## Volume per atom of crystals of space group P-3m1 that contain molybdenum: selection of a candidate

Which of 9 crystals of space group P-3m1 that contain molybdenum has a volume per atom of 15.970 Å³, within 0.200 Å³? Candidates are calculated one at a time with MACE-MPA-0 in MACE 0.3.16.

For all candidates the mean atomic mass is known in advance. The values are:

| candidate | mean atomic mass (u) |
|---|---|
| Ru3Mo2 | 99.0 |
| NbMoN2 | 54.2 |
| Cr2WMoN4 | 55.0 |
| MoTe2O9 | 41.3 |
| VMoAs2 | 74.2 |
| TiMo3C2N2 | 48.5 |
| ReMo2O9 | 43.5 |
| WMo2 | 125.2 |
| Ti2MoCN2 | 38.6 |

The choice was guided by earlier results for crystals of space group P-3m1 that contain molybdenum, in which a higher mean atomic mass mostly comes with a larger volume per atom. The first candidate is NbMoN2, with a volume per atom of 10.487 Å³. The value is under the target. Next is WMo2, whose mean atomic mass is higher, at 125.2 u. The result is 16.280 Å³. The value is above the target, and Ru3Mo2, with a lower mean atomic mass of 99.0 u, is tried next. It gives 14.707 Å³. Based on the results and the rule used to guide the search, the crystal sought should have a mean atomic mass between 99.0 u and 125.2 u. None of the remaining candidates falls within these limits, so the search was stopped. The nearest value came from WMo2 (16.280 Å³).